At which thickness of a film with (010) faces does the density of states near the Fermi level of NbW (Cmmm) come to 0.900 states/eV per atom, within 0.020 states/eV per atom? The following runs with PBE in VASP 6.6.1 settle this. Calculations are available only at the following settings: 6.8, 11.4, 15.9 and 20.5 Å.

Our first setting is 15.9 Å. The result is 0.807 states/eV per atom. This is below the target, and one run does not show which way to go, so a second run is made at 11.4 Å. It gives 0.889 states/eV per atom. Since this is close enough to 0.900 states/eV per atom, within the tolerance, no further runs are needed. The search took two runs in total.